Finding the biaxial strain in the (001) plane that gives Ti2N (I4_1/amd) a chosen density

For Ti2N (I4_1/amd), we search for the biaxial strain in the (001) plane that gives a density of 4.89 g/cm³ within 0.01 g/cm³. The calculations use PET-MAD-S 1.6 in UPET. Calculations are possible at -1.6, -0.8, 0, +0.8 and +1.6 % and at no intermediate or further settings.

A first calculation at −1.6 % gives 4.94 g/cm³. The value so far is too high. Since stretching a crystal usually lowers its density, the next run moves to −0.8 %, which gives 4.89 g/cm³. The result meets the target within the tolerance, and the search stops after two runs.